To find the biaxial strain in the (001) plane at which SrZrO3 (Pnma) has a band gap of 3.66 eV (within 0.01 eV), I ran a series of PBE calculations with CP2K. Before these calculations, all structures had been relaxed with PBEsol. The calculations can only be done at 0, +0.75, +1.5 and +2.25 %, not at values in between.

A first calculation at 0 % comes out at 3.79 eV. The first run used the setting at the very end of the range, and its result was too high, so the search continued with the settings on the only side left, beginning with +0.75 %. It gave 3.76 eV. The direction was right, but the step was too small. Going further, to +1.5 %, yields 3.66 eV. That is within the tolerance of the target, so the search stops here.